Selecting a crystal by density among crystals that contain cobalt

The aim is to find, among 13 crystals that contain cobalt, one with a density of 9.939 g/cm³, within 0.300 g/cm³. Candidates are calculated one at a time with PBEsol in GPAW. The mean atomic mass of each candidate is already known and is listed below.

<table>
<tr><th>candidate</th><th>mean atomic mass (u)</th></tr>
<tr><td>BaCoO3 (P6_3/mmc)</td><td>48.9</td></tr>
<tr><td>Co2PtRh (P3m1)</td><td>104.0</td></tr>
<tr><td>Co4NiPdS8 (F-43m)</td><td>47.0</td></tr>
<tr><td>CoNiGe4 (P4/mmm)</td><td>68.0</td></tr>
<tr><td>Co2Cu3AuSn6 (P312)</td><td>101.5</td></tr>
<tr><td>Ti2Co5Ir (Amm2)</td><td>72.8</td></tr>
<tr><td>ZnCoSi2As2 (R3m)</td><td>55.1</td></tr>
<tr><td>Hf2Co (antifluorite)</td><td>138.6</td></tr>
<tr><td>CoAg (P4/nmm)</td><td>83.4</td></tr>
<tr><td>TiTaCo2 (P4/mmm)</td><td>86.7</td></tr>
<tr><td>BaFeCoAs2 (I-4m2)</td><td>80.4</td></tr>
<tr><td>NbAlCoRu (P4mm)</td><td>70.0</td></tr>
<tr><td>Al2Co3Ni (Amm2)</td><td>48.2</td></tr>
</table>

For crystals that contain cobalt, earlier results indicate that the density is mostly higher where the mean atomic mass is higher, which informs the choice of candidate.

The first candidate is Co2PtRh, with a density of 13.551 g/cm³. Too high. Next comes CoNiGe4, whose mean atomic mass is lower at 68.0 u, and it gives 7.636 g/cm³. From a linear estimate through the last two results, the target lies near a mean atomic mass of 82.0 u. The closest remaining candidate is CoAg, at 83.4 u, giving 10.144 g/cm³. The search is complete, since this crystal's result is within the tolerance.